Finding the thickness of a film with (100) faces at which BeAg2SnS4 (I-4) reaches a chosen mean nearest-neighbour distance

This part asks at which thickness of a film with (100) faces the mean nearest-neighbour distance of BeAg2SnS4 (I-4) comes to 2.2182 Å, with a tolerance of 0.0009 Å. To answer this, calculations were run with PBEsol in the unnamed code. Only a fixed set of settings is available for the runs, namely 5.6, 8.4, 11.3 and 14.1 Å.

The first run, at 8.4 Å, gives 2.2038 Å. The value is below the target. Since a single run does not show the direction, a second run at 5.6 Å is needed, and it gives 2.1999 Å. The change went the wrong way. A run at 14.1 Å, on the other side, gives 2.2181 Å. This is within the tolerance of the target, so the search ends here.